The task is to find which of 8 sheets that contain sulfur has an interlayer binding energy of 0.23 J/m², within 0.01 J/m². The interlayer binding energy is calculated one candidate at a time with rev-vdW-DF2 in Quantum ESPRESSO 7.5. We already have the layer spacing of each candidate from previous calculations. They are:

```json
[
  {"candidate": "WS2", "form": "turned 180°, S over S", "layer spacing (Å)": 6.790},
  {"candidate": "HfSeS", "form": "turned 180°, Se over Hf", "layer spacing (Å)": 6.123},
  {"candidate": "SnSeS", "form": "parallel, Se over Sn", "layer spacing (Å)": 6.196},
  {"candidate": "In2SeS", "form": "turned 180°, S over Se", "layer spacing (Å)": 9.047},
  {"candidate": "NiSO", "form": "turned 180°, O over O", "layer spacing (Å)": 4.502},
  {"candidate": "SnTeS", "form": "turned 180°, Te over S", "layer spacing (Å)": 7.081},
  {"candidate": "MoSeS", "form": "parallel, S over a hollow", "layer spacing (Å)": 6.363},
  {"candidate": "TaS2", "form": "parallel, S over Ta", "layer spacing (Å)": 6.062}
]
```

Earlier results for sheets that contain sulfur show that those with a larger layer spacing mostly have a lower interlayer binding energy. That gives a sensible way to choose which candidate to try. For the first run I took SnTeS, and the result is 0.21 J/m². Too low, so the next choice is a crystal whose layer spacing is smaller. That is WS2, at 6.790 Å, and it comes out at 0.24 J/m². That is close enough to 0.23 J/m², so the search stops with this crystal.